The question to be answered is at which biaxial strain in the (0001) plane the volume per atom of Mg3P2 (P-3m1) reaches 19.39 Å³, within 0.03 Å³. It is answered by calculations with PET-OMat-S in UPET 0.3.1. It is assumed that runs are possible at -1, -0.5, 0, +0.5 and +1 % and at no other settings.

The first run, at 0 %, gives 19.64 Å³. The next setting is fixed by the observation that stretching a crystal usually gives it more volume. As the present value is too high, the run is made at -0.5 %. It gives 19.51 Å³. From a linear estimate based on the last two results, the target should be reached near -0.96 %. The run is therefore made at -1 %, the closest setting available, and 19.38 Å³ is obtained. The result agrees with the target within the tolerance, so the search is stopped after three runs.